## Searching among crystals that contain germanium for a particular shear modulus

Using PET-OMat-S+D3(BJ) in UPET, I searched 12 crystals that contain germanium for a shear modulus of 23.7 GPa, within 2.0 GPa, one calculation at a time.

Earlier calculations already give the mean nearest-neighbour distance of each candidate, and I have collected them in the table below.

| candidate | mean nearest-neighbour distance (Å) |
|---|---|
| Ge2SnN4 (P2_1/m) | 1.872 |
| Si3Ge6Sn5 (R3m) | 2.522 |
| Cu2HgGeTe4 (I-42m) | 2.597 |
| MgGeAs2 (Pna2_1) | 2.472 |
| Na3LiGe4 (Pnma) | 2.743 |
| GeSnS4 (P2/m) | 2.461 |
| GeSnSe2S2 (Pm) | 2.531 |
| Cd2Ge2AsP3 (C2) | 2.400 |
| Mg4SiGeSn2N8 (P1) | 1.926 |
| TiGeTe6 (C2/m) | 2.787 |
| LiGeBSe4 (I-4) | 2.178 |
| GeSeS (Pc) | 2.291 |

Earlier results for crystals that contain germanium show that those with a larger mean nearest-neighbour distance mostly have a lower shear modulus, and I used this to guide my choice.

The search opens with Ge2SnN4, whose shear modulus turns out to be 61.1 GPa. The result is above the target, so I picked GeSnS4, whose mean nearest-neighbour distance is larger at 2.461 Å. It gives 22.0 GPa. That meets the target of 23.7 GPa, so this crystal is the one.